The aim is to locate the biaxial strain in the (001) plane for which the volume per atom of Sr2ZrSnO6 (I4/m) comes to 13.58 Å³ within 0.02 Å³, using PBEsol in GPAW. The calculations can only be done at 0, +0.75, +1.5 and +2.25 %, not at values in between.

The first run, at 0 %, gives 13.43 Å³.

At this point the result is too low. We know that stretching a crystal usually gives it more volume, so the search moves to +0.75 %, and that run gives 13.57 Å³. The result is within the tolerance, which ends the search after two runs.